For Zr2TiGeO8 (Cm), the pressure is varied until the volume per atom comes within 0.07 Å³ of 12.11 Å³. All runs use r2SCAN in VASP. Calculations can be run at 0, 5, 10, 15 and 20 GPa and at no other settings.

The first calculation is done at 10 GPa. It gives 12.46 Å³. So far the result is too high. Since pressure lowers the volume per atom, the search moves to 20 GPa. The value there is 11.86 Å³.

A linear estimate from the last two runs puts the target near 15.8 GPa. The run is made at 15 GPa, the closest available setting. The result is 12.14 Å³. This is within tolerance. The search ends at 15 GPa, with 12.14 Å³, after three runs.